# Search for a prescribed elastic constant C11 among crystals of three elements

The target is an elastic constant C11 of 136.4 GPa within 10.0 GPa. Candidates are 9 crystals of three elements, calculated successively with SevenNet-0 in SevenNet 0.13.0.

Previously calculated mean nearest-neighbour distances of the candidates are given below.

```
candidate          mean nearest-neighbour distance (Å)
CaRh2O4 (spinel)                                2.1071
V6CN2 (P-31m)                                   2.0118
Al4Ni3Cu (P4/mmm)                               2.5055
Rb3AgO2 (R-3c)                                  2.4628
Si5SnC6 (P3m1)                                  1.9156
Al3P2N (P3m1)                                   2.1282
Ta3RuO8 (R-3)                                   2.0310
In3TlP4 (P3m1)                                  2.5753
NaAlTe2 (P3m1)                                  2.6894
```

Earlier results for crystals of three elements show that a larger mean nearest-neighbour distance mostly goes with a lower elastic constant C11, which guides the choice.

For Si5SnC6, the first candidate, the elastic constant C11 is 318.1 GPa. Since the value lies above the target, we turn to Rb3AgO2, whose mean nearest-neighbour distance is larger at 2.4628 Å. It gives 28.5 GPa. To raise the result, the next candidate has a smaller mean nearest-neighbour distance: CaRh2O4 at 2.1071 Å, yielding 148.4 GPa. Linear estimation suggests a mean nearest-neighbour distance of about 2.1427 Å. Among those left, Al3P2N (2.1282 Å) is closest, with a result of 141.2 GPa. The search stops here: this is the crystal sought.